## Searching films that contain nitrogen for a given minimum direct gap

This entry searches 12 films that contain nitrogen for one with a minimum direct gap of 2.087 eV, within 0.060 eV. Each candidate is calculated in turn with PBE in Quantum ESPRESSO 7.5.

From earlier calculations, the candidates have the following values of mean nearest-neighbour distance.

```
candidate,crystal structure,film,mean nearest-neighbour distance (Å)
ScInN2(11-20),R-3m,9.9 Å,2.1674
AlN(110),zinc blende,4.7 Å,1.8324
Y2ScInN4(11-20),R-3m,8.5 Å,2.2331
Al2PN(11-20),P3m1,8.7 Å,1.9882
LaTaN2F2(110),Cmc2_1,3.7 Å,2.0400
Ga2PN(11-20),P3m1,7.1 Å,2.0202
YSc2InN4(100),I-4m2,11.7 Å,2.2374
YN(110),rock salt,10.4 Å,2.2824
HfGeN2O(010),Cc,12.5 Å,1.8297
Ga3As2N(100),Imm2,3.8 Å,2.0667
Sc2AlN3(10-10),P-3m1,13.4 Å,2.0578
YSc2AlN4(11-20),R3m,8.0 Å,2.0287
```

Earlier results for films that contain nitrogen show that those with a larger mean nearest-neighbour distance mostly have a smaller minimum direct gap, which helps guide the choice.

The first crystal calculated is ScInN2(11-20). Its minimum direct gap is 0.410 eV.

Since the result is below the target, a crystal with a smaller mean nearest-neighbour distance comes next. AlN(110), at 1.8324 Å, gives 2.099 eV.

This crystal is within the tolerance, and the search is complete.